Exercise: which of 8 crystals that contain lanthanum has a volume per atom of 13.78 Å³, within 0.40 Å³? The volume per atom is calculated with r2SCAN in VASP, one candidate at a time.

The mean atomic mass of each candidate is already known:

```
candidate              mean atomic mass (u)
Ba2LaTaCu2O8 (P4/mmm)                  60.7
BaLiLaTeO6 (F-43m)                     50.7
LaZnO2 (P4/mmm)                        59.1
CaLaAuSi3 (Amm2)                       76.7
LaLuSc2O6 (Pm)                         50.0
Sr2LaTaO6 (P4/mmm)                     59.1
LaZn3SiPb (P6_3/mmc)                   95.1
La5Sn3Cl (P6_3/mcm)                   120.7
```

Earlier results for crystals that contain lanthanum show mean atomic mass and volume per atom mostly rising together: a higher mean atomic mass, a larger volume per atom. The next candidate is chosen accordingly. The search begins with LaZn3SiPb, giving 21.12 Å³. Too high, so the next pick has a lower mean atomic mass: Ba2LaTaCu2O8, 60.7 u, giving 13.60 Å³. Its value matches 13.78 Å³ within the tolerance, so this is the crystal looked for.